### Crystals that contain zirconium: finding a match for a target density

The question is which of 11 crystals that contain zirconium reaches a density of 6.908 g/cm³, give or take 0.300 g/cm³. Each candidate gets its own MACE-MPA-0 calculation in MACE.

What we do know up front is the mean atomic mass of every candidate:

\begin{tabular}{lrr}
\hline
candidate & structure & mean atomic mass (u) \\
\hline
Zr2HfTiO8 & P-1 & 44.73 \\
ZrHf2SnO8 & Immm & 57.91 \\
ZrHf2Sn3N8 & P1 & 65.46 \\
Zr5Bi3P & P6\_3/mcm & 123.78 \\
ZrTaN2 & P4/mmm & 75.05 \\
BaSrZrSnO6 & Pmmm & 53.09 \\
ZrNi4Cu & F-43m & 64.92 \\
ZrTiO4 & C2 & 33.85 \\
Li4Zr2SiGeO10 & P-4m2 & 26.16 \\
ZrTaZnPt & P4mm & 133.16 \\
NaZr2BiO6 & R3 & 51.04 \\
\hline
\end{tabular}

So to pick the next candidate, we lean on what earlier results show for crystals that contain zirconium: those with a higher mean atomic mass mostly have a higher density. We begin with Li4Zr2SiGeO10 and get a density of 3.744 g/cm³. Since the result is below the target, we pick ZrHf2Sn3N8 with its higher mean atomic mass of 65.46 u. That gives 6.996 g/cm³. That's within the tolerance of the target, so we have found our crystal.